# Transverse strain of SiO2 (Ima2) and the strain along [100] under uniaxial stress required for a given value

The transverse strain of SiO2 (Ima2) is to be brought to 0.428 %, within 0.050 %, by adjusting the strain along [100] under uniaxial stress. Each run is a PBE calculation in Quantum ESPRESSO. Results can be obtained at -1, -0.5, +0.5 and +1 % and at no other setting.

A first run at +1 % gives −0.526 %. The search has so far produced a value that is too low. Because a crystal that is stretched in one direction usually shrinks across it, it proceeds to +0.5 %, where the result is −0.273 %. A straight line through the last two runs reaches the target at about −0.89 %. The nearest available setting, −1 %, gives 0.411 %. The search concludes at −1 %, where the value of 0.411 % satisfies the target of 0.428 %, after three runs.